**Setting the volume per atom of EuNb2O6 (P4/mmm) by way of the strain along [001] under uniaxial stress**

We look for the strain along [001] under uniaxial stress that brings the volume per atom of EuNb2O6 (P4/mmm) to 14.38 Å³ (tolerance 0.01 Å³), calculating with SevenNet-0 in SevenNet 0.13.0. The choice is limited to -2, -1, 0, +1 and +2 %. Settings in between can't be run.

At 0 %, the result is 14.25 Å³. We are too low at the moment. Since stretching a crystal usually gives it more volume, +2 % is the sensible next step. It comes out at 14.38 Å³. That is within the tolerance, so the search stops here.